This section determines the biaxial strain in the (001) plane for which SiO2 (P4_12_12) has a band gap of 6.065 eV, with a tolerance of 0.005 eV. The calculations were done with GPAW at the PBE level. Structures were taken from a prior relaxation with PBEsol. Calculations are available only at the following settings: -1.5, -0.75, 0, +0.75 and +1.5 %.

The search starts at 0 %, with a result of 6.003 eV. This is below the target. Since one run does not show which direction to take, a second run is made at −1.5 %. It gives 5.960 eV.

A straight line through the last two runs reaches the target at about +2.16 %. The nearest available setting is +1.5 %, which gives 6.064 eV. The deviation from the target is within the tolerance, which ends the search.